Using the shear strain between [110] and [001] to reach a target band gap for MgO (rock salt)

In this example, the question is at which shear strain between [110] and [001] the band gap of MgO (rock salt) reaches 4.313 eV, within 0.009 eV. To answer it, we run calculations with PBE in VASP 6.6.1. Keep in mind that runs can only be done at the following settings: 0, +1.5, +3 and +4.5 %.

To begin, a run at 0 % yields 4.499 eV. The first run already used a setting at the end of the range, and its value came out too high. That leaves only the settings on one side of it, so the next run uses +1.5 %. It gives 4.441 eV.

A straight line through the last two runs reaches the target at about +4.8 %. The nearest available setting is +4.5 %, which gives 4.313 eV. That is within the tolerance of the target, so the search is finished.